The aim is to find, among 12 crystals of space group P3m1 that contain phosphorus, a crystal whose maximum zone-centre phonon frequency without LO shift is 696.5 cm⁻¹ to within 10.0 cm⁻¹. Candidates were calculated one after another using PBE in CP2K.

Values of the mean nearest-neighbour distance from earlier calculations are available for all candidates and are shown in the table.

```
candidate	mean nearest-neighbour distance (Å)
Al3As2P	2.4325
In2SbP	2.6692
HgSiPN	2.0027
Al2InAsP2	2.4226
Al2GaP2N	2.1466
AlGaPN	2.0818
GaBP2	2.0930
GaAlP2	2.3860
GaIn2As2P	2.5528
Al3AsP2	2.3998
ScAlP2	2.4317
Al2PN	2.0380
```

In earlier results for crystals of space group P3m1 that contain phosphorus, crystals with a larger mean nearest-neighbour distance have mostly shown a lower maximum zone-centre phonon frequency without LO shift. This observation is used to choose among the candidates.

For Al3As2P, the first candidate, the calculated maximum zone-centre phonon frequency without LO shift is 419.8 cm⁻¹.

As the result falls short of the target, the search moves to a smaller mean nearest-neighbour distance. The next candidate, GaBP2 (2.0930 Å), yields 703.2 cm⁻¹.

This is the crystal that was looked for, and the search concludes after two runs.